### Search over pressure for a specified volume per atom of MgSe (rock salt)

The aim is to find the pressure that brings the volume per atom of MgSe (rock salt) to 20.05 Å³, within a tolerance of 0.09 Å³. The calculations are carried out with PBEsol in ABINIT 10.8.3. It should be recorded that runs were possible at 0, 1.5, 3, 4.5 and 6 GPa and at no other settings.

A first calculation was made at 0 GPa. It gave 20.25 Å³. Since the value so far is too high and pressure lowers the volume per atom, the search continued with 3 GPa. This run gave 19.41 Å³.

Since the results at 0 GPa and 3 GPa bracket the target, 1.5 GPa was chosen next. The result was 19.80 Å³. No available setting gives a result within the tolerance. The two settings on either side of the target of 20.05 Å³ are 0 GPa and 1.5 GPa, and the closer of them is 0 GPa, which gave 20.25 Å³. Linear interpolation between their results indicates a setting of about 0.7 GPa.